The task is to find the pressure at which the lattice parameter a of ZrTiS4 (P-4m2) reaches 4.203 Å, within 0.004 Å. We answer this with PBEsol calculations in VASP. Only the settings 0, 2, 4, 6 and 8 GPa can be used for runs.

The search begins with a run at 8 GPa, which gives 4.183 Å. So far the result is too low, and pressure usually shortens the lattice parameters. The search therefore moves to 4 GPa, on the side that corrects this, and obtains 4.225 Å. A straight line through the last two runs reaches the target at about 6.1 GPa. The nearest setting available is 6 GPa, which gives 4.204 Å. With that, the target is reached within the tolerance and the workflow stops.